# Finding a target formation energy among crystals that contain zirconium

Among 14 crystals that contain zirconium, I looked for one with a formation energy of -1.22 eV/atom to within 0.07 eV/atom, running PET-OMat-S in UPET 0.3.1 on one candidate after the other.

The mean nearest-neighbour distance of each candidate is already known from earlier calculations:

| candidate | mean nearest-neighbour distance (Å) |
|---|---|
| Zr2Hf3 (R-3m) | 3.022 |
| Zr2HfN3 (P6_3/mmc) | 2.285 |
| Zr5Sn3 (P6_3/mcm) | 2.920 |
| ZrPt (Cmcm) | 2.767 |
| ZrTi2 (P6/mmm) | 2.820 |
| Zr3Ti4N7 (Immm) | 2.160 |
| Zr2TiPdSi4 (Pm) | 2.544 |
| ZrWMoN3 (Imm2) | 1.995 |
| ZrHgIr4 (F-43m) | 2.778 |
| ZrNbC2 (P4/mmm) | 2.293 |
| ZrIrMo2Si4 (Pm) | 2.492 |
| LiZr4AlC2 (P-6m2) | 2.513 |
| ZrTa2N3 (P-3m1) | 2.218 |
| ZrNbC2 (P-3m1) | 2.293 |

Earlier results for crystals that contain zirconium show that those with a larger mean nearest-neighbour distance mostly have a higher formation energy. That guides the choice of the next candidate. For ZrHgIr4, the first candidate, the result is -0.20 eV/atom. To bring the value down, the next candidate has a smaller mean nearest-neighbour distance: ZrTa2N3 (2.218 Å). The result is -1.22 eV/atom. The value is acceptably close to -1.22 eV/atom, which makes this crystal the answer.